Goal: find which of 14 single layers has an electron affinity of 3.97 eV, within 0.20 eV. We calculate the electron affinity one candidate at a time with PBE+D3(BJ) in Quantum ESPRESSO 7.5.

The table below gives the band gap of each candidate, taken from earlier calculations.

```
candidate	band gap (eV)
BiSbBr6	2.574
BiAsTe2Se	0.763
GeSnS4	0.981
ZnCdCl4	4.099
HC	3.450
SrH4O3	4.390
Hg3B2O6	3.451
In2Cd2O5	0.913
LiInI2Br2	1.713
In3Se2S	1.711
LaI3	3.150
InCuP2Se6	0.597
SnPbI4	2.192
Si3As2O9	5.296
```

Earlier work on single layers suggests a rule of thumb: where the band gap is larger, the electron affinity is mostly smaller. We follow it here. The first run is LiInI2Br2, giving 4.96 eV. Since the value exceeds the target, the next candidate is BiSbBr6, whose band gap is larger at 2.574 eV. Its result is 4.19 eV. Drawing a straight line through the two latest points suggests a band gap near 2.820 eV. So next is LaI3 (3.150 eV): 3.64 eV. Search closed after three runs without a hit. Going by the results so far and the rule we used to steer the search, the crystal we want should have a band gap between 2.574 eV and 3.150 eV, but none of the remaining candidates falls in that window. The closest was BiSbBr6, at 4.19 eV.